**Determination of the strain along [0001] under uniaxial stress that gives LiInO2 (R-3m) a specified minimum direct gap**

For LiInO2 (R-3m), the strain along [0001] under uniaxial stress is sought at which the minimum direct gap equals 2.480 eV within a tolerance of 0.005 eV. The minimum direct gap is calculated with PBEsol using VASP. Calculations are available only at -1.5, -0.75, 0, +0.75 and +1.5 %.

At -0.75 %, the starting point, the calculation gives 2.523 eV. Since the result exceeds the target and the direction of the dependence is not yet known, a further run follows at -1.5 %. The result there is 2.549 eV.

A linear estimate from the last two runs places the target at about +0.49 %. The run is made at +0.75 %, the nearest available setting, and gives 2.469 eV. With the target enclosed by the runs at -0.75 % and +0.75 %, the next calculation is placed between them, at 0 %. It yields 2.496 eV. The search ends without a setting that satisfies the tolerance. Settings 0 % and +0.75 % are neighbours, and the target of 2.480 eV lies between their results. Of these, +0.75 % comes closest, at 2.469 eV. Interpolating linearly, the target would be reached near +0.44 %.